I sought the biaxial strain in the (001) plane at which the minimum direct gap of NaBr (rock salt) comes to 5.402 eV with a tolerance of 0.007 eV, running LAK calculations in VASP 6.6.1 at several settings. Calculations are available only at the following settings: -3.6, -2.4, -1.2 and 0 %.

The first run, at 0 %, gives 5.327 eV. I began at one end of the range of settings, and the result there was too low. All remaining candidates lie on the opposite side, so the second run uses −1.2 %. It gives 5.342 eV.

Since the last change brought the value closer but not close enough, I went further, to −2.4 %, where the result is 5.402 eV. This lies within the tolerance of the target, so I end the search here, after three runs.